**Band gap as a selection criterion for crystals that contain magnesium**

Which of 9 crystals that contain magnesium has a band gap of 3.74 eV, within 0.10 eV? The band gap is calculated with r2SCAN in the unnamed plane-wave code, one candidate at a time.

The volume per atom of each candidate is known from earlier calculations and is listed below.

| candidate | volume per atom (Å³) |
|---|---|
| EuMg2Sb2 (P-3m1) | 29.5 |
| Mg2OsH6 (Fm-3m) | 8.2 |
| Mg3ZnS4 (I-42m) | 21.9 |
| MgIn2N2 (R-3m) | 14.6 |
| MgSe (rock salt) | 20.5 |
| MgZnTe2 (P-4m2) | 31.2 |
| KMgF3 (cubic perovskite) | 12.6 |
| MgO (Cm) | 11.0 |
| Mg3CdSe4 (I4/mmm) | 21.2 |

For crystals that contain magnesium, earlier results suggest that a larger volume per atom usually comes with a smaller band gap, so the choice follows that trend.

For EuMg2Sb2, chosen first, the result is 0.13 eV. A candidate with a smaller volume per atom should bring the value up. The next one is MgSe, whose volume per atom is 20.5 Å³, and it gives 2.48 eV. From a linear estimate, the target corresponds to a volume per atom of roughly 15.7 Å³. We therefore calculate MgIn2N2, whose volume per atom of 14.6 Å³ is nearest to this, and obtain 0.60 eV. The result for MgIn2N2 does not follow the rule of thumb, since it is further from the target. The volume per atom is only part of the picture, and the search goes on. Since the value falls short of the target, we turn to a crystal with a smaller volume per atom, Mg2OsH6 (8.2 Å³). Its result is 3.82 eV. The search ends here after four runs: this crystal meets the target.